**Finding the biaxial strain in the (100) plane that gives NaLaTi2O6 (I-42m) a chosen volume per atom**

We ask at which biaxial strain in the (100) plane the volume per atom of NaLaTi2O6 (I-42m) reaches 11.20 Å³, within 0.03 Å³, and answer with SevenNet-l3i5+D3(BJ) calculations in SevenNet 0.13.0. We treat the settings as a discrete list: -2.4, -1.2, 0, +1.2 and +2.4 %. A run at any value outside this list is not possible.

Our first setting is 0 %. It gives 11.53 Å³. The last value is too high, and stretching a crystal usually gives it more volume. So we step to -1.2 %, where the calculation returns 11.37 Å³. A straight line through the last two runs reaches the target at about -2.5 %. The nearest available setting is -2.4 %, which gives 11.20 Å³. This result meets the target within the tolerance, and the search ends.